At which biaxial strain in the (0001) plane does the band gap of K2SnBiAsS6 (P3) reach 1.332 eV, within 0.010 eV? You answer this with r2SCAN calculations in VASP. For this task, you pick your runs from 0, +1, +2 and +3 % and from nothing else.

The search begins at 0 %, which gives 1.469 eV. The first value is too high, and the setting behind it already lies at the edge of the range. The remaining candidates all lie on one side, and +2 % comes next. It yields 1.338 eV. With this result the search is complete.